## Finding the biaxial strain in the (0001) plane that gives NiAu (R-3m) a target mean nearest-neighbour distance

For NiAu (R-3m), the mean nearest-neighbour distance should come to 2.701 Å, within 0.001 Å. Calculations with PBE in VASP determine the biaxial strain in the (0001) plane needed. Calculations are available only at the following settings: -3, -2, -1 and 0 %.

Starting at 0 %, the run gives 2.689 Å. The opening run took the outermost setting and fell short of the target. This leaves a single direction open. Moving to -2 % gives 2.702 Å.

The run at -2 % gives 2.702 Å, which meets the target. That ends the search after two runs. Exactly 2.701 Å would follow at about -1.85 %, interpolated between the runs.